We want to find the biaxial strain in the (001) plane at which Cu3Ag3Bi2 (Pmm2) has a strain normal to the plane of 2.653 %, within 0.500 %. To find it, we use calculations with PBE, carried out in VASP. Calculations are available only at the following settings: -3, -1.5, +1.5 and +3 %.

The first run, at +3 %, gives −5.325 %.

The value so far is too low. Since a crystal that is stretched in a plane usually gets thinner across it, the next setting should lie on the side this indicates, so we try −1.5 %. It gives 2.435 %.

That is close enough to 2.653 %, and the search stops after two runs.